### Searching crystals of space group P3m1 for a target Young's modulus

We search 10 crystals of space group P3m1 for a Young's modulus of 89 GPa, allowing 8 GPa. One candidate at a time is calculated with PBEsol in GPAW 26.7.0. Previous calculations supply the mean nearest-neighbour distance for all candidates. They are collected in the following table.

| candidate | mean nearest-neighbour distance (Å) |
|---|---|
| AlNiRu | 2.5053 |
| Ge3Sn2C | 2.2975 |
| B3SbAsP | 2.0421 |
| TaVC | 2.0824 |
| ScInO3 | 2.1107 |
| SiPbC2 | 1.9749 |
| LiInSe2 | 2.5161 |
| Zn4TeS3 | 2.3517 |
| AlAgS2 | 2.3995 |
| AlGa2As3 | 2.4608 |

For crystals of space group P3m1, earlier results link mean nearest-neighbour distance and Young's modulus: where the mean nearest-neighbour distance is larger, the Young's modulus is mostly lower. This trend guides the choice.

We start with B3SbAsP and obtain 270 GPa.

This is too high, so the next candidate has a larger mean nearest-neighbour distance: AlAgS2, at 2.3995 Å. It gives 94 GPa.

The match is within the tolerance, so the search over crystals is complete.